The aim is to find the strain along [100] under uniaxial stress at which TaRu (P4/mmm) has a Fermi velocity of 4.56 ×10⁵ m/s, within 0.04 ×10⁵ m/s. The Fermi velocity is calculated with WC in SIESTA. Calculations are available only at 0, +1.2, +2.4 and +3.6 %.

The search begins at 0 %, with a result of 4.93 ×10⁵ m/s.

Settings on only one side remain after the first run, at an extreme setting, returned a value that is too high. Running +1.2 % next gives 4.82 ×10⁵ m/s.

A linear estimate from the last two runs places the target near +4.0 %. The closest setting that can be run is +3.6 %, and it gives 4.48 ×10⁵ m/s.

Since the results at +1.2 % and +3.6 % bracket the target, a run at +2.4 % follows. It gives 4.68 ×10⁵ m/s.

Between the adjacent settings +2.4 % and +3.6 % the result crosses 4.56 ×10⁵ m/s, but neither run is within the tolerance. Of the two, +3.6 % comes closest with 4.48 ×10⁵ m/s. Interpolating linearly, the target would be reached near +3.1 %.

The following table collects every run described above, ordered as they were carried out.

```
strain (%)  mean Fermi velocity (×10⁵ m/s)
0                                     4.93
1.2                                   4.82
3.6                                   4.48
2.4                                   4.68
```